The target is a band gap of 0.878 eV, with a tolerance of 0.090 eV, and the candidates are 10 crystals of space group Pmm2 that contain oxygen. Their band gap is calculated individually with PBEsol in Quantum ESPRESSO. For each candidate, the table below gives the formation energy obtained in previous calculations.

```
candidate      formation energy (eV/atom)
ZrNb2GeO8                           -2.48
LiInSn2O6                           -1.52
Ba4ZrTi2SnO12                       -3.04
Ti2TaVO8                            -2.81
ZrSnO4                              -2.59
Ca3ZnO4                             -2.53
NaLiTa2O6                           -2.70
KInSeO                              -1.07
Ti2AlAuO6                           -2.28
HfTiPb2O6                           -2.51
```

Within crystals of space group Pmm2 that contain oxygen, those with a higher formation energy have in earlier results mostly shown a smaller band gap. The next candidate is chosen with this in mind.

The search begins with Ca3ZnO4. Its band gap is 1.835 eV. The value lies above the target. Choosing a higher formation energy, the next candidate is Ti2AlAuO6 at -2.28 eV/atom, giving 1.351 eV. Being above the target, the result points to a crystal with a higher formation energy. For LiInSn2O6, with -1.52 eV/atom, the calculation gives 0.904 eV. The crystal thus meets the target of 0.878 eV, and no further candidate is examined.